### Finding the biaxial strain in the (110) plane that gives NaBiSeS (I4_1md) a chosen mean nearest-neighbour distance

We look for the biaxial strain in the (110) plane at which NaBiSeS (I4_1md) has a mean nearest-neighbour distance of 2.8702 Å, within 0.0008 Å, using PBE in CP2K. Runs are possible only at the following settings: -1.5, -1, -0.5 and 0 %.

At 0 %, the first result is 2.8724 Å. Our value is too high. It is known that stretching a crystal usually moves its atoms apart. Following that, we try -0.5 % and obtain 2.8685 Å. There is no setting that works here. The target of 2.8702 Å falls between the results for -0.5 % and 0 %, two neighbouring settings, and both miss it by more than the tolerance. -0.5 % is nearer, at 2.8685 Å. A straight-line estimate gives about -0.28 %.